**Finding the biaxial strain in the (001) plane that gives NiW (P4/mmm) the wanted strain normal to the plane**

Task: find the biaxial strain in the (001) plane at which the strain normal to the plane of NiW (P4/mmm) reaches -1.590 %, within 0.200 %. We answer this with CHGNet 0.3.0 calculations in the chgnet package. You can run the calculation at -1.6, -0.8, +0.8 and +1.6 %, but at no other setting.

Run 1 is at -1.6 %. We get 2.522 %. So far the result is too high. We use a known fact here: a crystal that is stretched in a plane usually gets thinner across it. This points to +0.8 %, which gives -1.082 %.

That was the right direction, but we are not there yet. Next we run at +1.6 %. It gives -1.992 %. The target -1.590 % lies between the results for +0.8 % and +1.6 %. These two settings are neighbours. Neither result is within the tolerance. The closest is +1.6 %, with -1.992 %. A straight line between the two results reaches the target at about +1.25 %.

The table below lists all runs in the order in which they were made.

\begin{tabular}{lr}
\hline
strain (\%) & normal strain (\%) \\
\hline
-1.6 & 2.522 \\
0.8 & -1.082 \\
1.6 & -1.992 \\
\hline
\end{tabular}